For Na4TiP2O9 (Cmme), the strain along [001] under uniaxial stress is varied until the volume per atom is 12.92 Å³ within 0.01 Å³. Each run is an r2SCAN calculation in the unnamed plane-wave code. Runs are possible only at -1, 0, +1 and +2 %.

Starting at +2 %: 12.99 Å³.

Next run: +1 %, chosen because the value is too high and stretching a crystal usually gives it more volume. It gives 12.92 Å³. Close enough to 12.92 Å³, and the search stops here.